**Screening crystals of space group P4mm that contain iridium for product of resistivity and mean free path**

This section identifies which of 12 crystals of space group P4mm that contain iridium has a product of resistivity and mean free path of 8.7 ×10⁻¹⁶ Ω m², within 0.2 ×10⁻¹⁶ Ω m². The product of resistivity and mean free path is calculated for one candidate at a time with PBEsol in the unnamed plane-wave code.

Values of Fermi velocity for the candidates, obtained in earlier calculations, are collected in the table below.

```json
[
  {"candidate": "TiCoIr2", "mean Fermi velocity (×10⁵ m/s)": 2.351},
  {"candidate": "PtRhIr2", "mean Fermi velocity (×10⁵ m/s)": 4.951},
  {"candidate": "TaAlNiIr", "mean Fermi velocity (×10⁵ m/s)": 4.924},
  {"candidate": "AlCuIrRu", "mean Fermi velocity (×10⁵ m/s)": 2.753},
  {"candidate": "TiIrRuGe", "mean Fermi velocity (×10⁵ m/s)": 2.636},
  {"candidate": "TiAlNiIr", "mean Fermi velocity (×10⁵ m/s)": 3.397},
  {"candidate": "NbPtIrRu", "mean Fermi velocity (×10⁵ m/s)": 4.030},
  {"candidate": "VIrRuGe", "mean Fermi velocity (×10⁵ m/s)": 3.817},
  {"candidate": "TiAlRhIr", "mean Fermi velocity (×10⁵ m/s)": 3.064},
  {"candidate": "TiAlCoIr", "mean Fermi velocity (×10⁵ m/s)": 2.419},
  {"candidate": "TiCuIrW", "mean Fermi velocity (×10⁵ m/s)": 2.545},
  {"candidate": "TiIrRuW", "mean Fermi velocity (×10⁵ m/s)": 2.823}
]
```

Earlier calculations on crystals of space group P4mm that contain iridium indicate that Fermi velocity and product of resistivity and mean free path mostly move in opposite directions: a higher Fermi velocity usually accompanies a smaller product of resistivity and mean free path. The candidates are chosen accordingly.

The first candidate is TiIrRuW, with a product of resistivity and mean free path of 9.7 ×10⁻¹⁶ Ω m². A result above the target calls for a crystal with a higher Fermi velocity. The next candidate, TiAlRhIr (3.064 ×10⁵ m/s), gives 10.3 ×10⁻¹⁶ Ω m². Contrary to the guide, the result for TiAlRhIr lies further from the target. The Fermi velocity alone does not decide the outcome, so the search proceeds. Since the result is too high, VIrRuGe is chosen next for its higher Fermi velocity (3.817 ×10⁵ m/s). Its calculation yields 7.4 ×10⁻¹⁶ Ω m². Following a straight line through the two most recent results leads to a Fermi velocity near 3.479 ×10⁵ m/s. The next candidate is therefore TiAlNiIr, at 3.397 ×10⁵ m/s, giving 8.8 ×10⁻¹⁶ Ω m². The result matches the target of 8.7 ×10⁻¹⁶ Ω m² within the tolerance, so this is the crystal that was looked for.